The question is at which biaxial strain in the (110) plane the density of GaIn3Te4 (I422) equals 6.09 g/cm³, to within 0.03 g/cm³. It is answered by PET-MAD-S 1.6 calculations carried out in UPET 0.3.1. Runs are available only at the following settings: -3, -1.5, 0, +1.5 and +3 %.

Run 1, at 0 %: 5.97 g/cm³. As stretching a crystal usually lowers its density, a value that is too low indicates on which side to continue. The next run uses -3 % and yields 6.23 g/cm³.

A straight line through the two most recent results crosses the target at approximately -1.4 %. Calculated at -1.5 %: 6.10 g/cm³. The tolerance is met. No further runs are made.